Which of 10 crystals that contain nickel has a transverse speed of sound of 1.697 km/s, to within 0.040 km/s? We calculate the transverse speed of sound with EAM in LAMMPS 22 Jul 2025, one candidate at a time.

We already have the volume per atom for each candidate from previous calculations:

```
candidate	structure	volume per atom (Å³)
Co3NiPt	P3m1	12.72
Ni2PdPt	Pmm2	12.74
FeCo3Ni4	P2/m	11.06
Fe3Co4Ni5	Pmm2	11.17
FeNiPt2	P2/m	12.65
AlNiCu2	P3m1	12.60
FeNiPdPt	R3m	13.08
Fe4CoNi3	R3m	11.27
Ni2CuPt	P3m1	11.89
CoNi2Pd	P4/mmm	12.12
```

Earlier results for crystals that contain nickel show that those with a larger volume per atom mostly have a lower transverse speed of sound. This guides the choice of the next candidate.

Our first choice is Ni2PdPt. Its transverse speed of sound is 1.653 km/s.

Since this falls short, we choose a candidate with a smaller volume per atom, namely AlNiCu2 (12.60 Å³). Its result is 1.990 km/s.

A linear estimate based on the last two results suggests a volume per atom of about 12.72 Å³. We therefore calculate Co3NiPt, whose volume per atom of 12.72 Å³ is the nearest remaining, and find 1.691 km/s.

So this crystal is the answer, matching 1.697 km/s closely enough.